Calculations with VASP 6.6.1 at the r2SCAN-L level were used to find the biaxial strain in the (0001) plane for which the density of ZnBeS2 (R3m) lies within 0.008 g/cm³ of 3.427 g/cm³. Only a fixed set of settings could be run, namely -1.6, -0.8, 0, +0.8 and +1.6 %.

My first calculation was made at 0 % and gave 3.390 g/cm³.

The last result was too low, and because stretching a crystal usually lowers its density, the following run used -0.8 %. It returned 3.432 g/cm³. Since this value lies within the tolerance, no further runs were needed, and the search took two runs in total.